Maximum zone-centre phonon frequency without LO shift across crystals that contain tungsten and choice of a crystal with the wanted value

Here the question is which of 13 crystals that contain tungsten reaches a maximum zone-centre phonon frequency without LO shift of 817.0 cm⁻¹ within 20.0 cm⁻¹, answered by calculating one candidate at a time with SevenNet-l3i5 in SevenNet 0.13.0. Each candidate's mean atomic mass, known before the search, is shown below.

```
candidate   structure  mean atomic mass (u)
ZrAl6W           C2/m                  54.6
NiWGe            I4mm                 105.1
Mg6WTeO12         R-3                  32.5
TaWC             P3m1                 125.6
CoPtW2           Pmm2                 155.4
W3MoSi7Ge          Cm                  76.4
WMo2Si2Ge4       C2/m                  80.3
WSbO5            Pnma                  55.1
ZrVW2Si4           Pm                  77.8
Cr3WMo2N6          Cm                  51.3
WSiGe              Cm                  94.9
NbW3Si6Ge2       C2/m                  79.8
TaWSi3Ge         Amm2                  86.9
```

For crystals that contain tungsten, earlier results indicate that the maximum zone-centre phonon frequency without LO shift is mostly lower where the mean atomic mass is higher. This relation was used to choose candidates.

1. For TaWSi3Ge, the first candidate, the result is 420.6 cm⁻¹.
2. Since the value falls short, a candidate with a lower mean atomic mass comes next. That is Mg6WTeO12 (32.5 u), which gives 805.0 cm⁻¹.

Hence this crystal is the one being looked for, and no further candidates need to be examined.